The strain normal to the plane of Sn (diamond) as we varied the biaxial strain in the (001) plane

What we set out to find was the biaxial strain in the (001) plane that brought the strain normal to the plane of Sn (diamond) to 1.07 % within 0.20 %, using PBEsol calculations in VASP 6.6.1. Only the settings -1.5, -0.75, +0.75 and +1.5 % are admissible for the calculations.

We started at +1.5 % and got -1.57 %.

Since a crystal that is stretched in a plane usually gets thinner across it, and our value was too low, we went to +0.75 % next. It came out at -0.79 %.

We drew a straight line through the last two points, which hit the target near -1.04 %. We ran at -0.75 %, the closest setting we had, and got 0.79 %.

The direction was right, but we had not gone far enough. We continued to -1.5 %, which came out at 1.58 %.

We had bracketed 1.07 % between the neighbouring settings -1.5 % and -0.75 %, but both results missed it by more than the tolerance. -0.75 % was the closer, with 0.79 %. If we drew a straight line between the two, it met the target at around -1.02 %.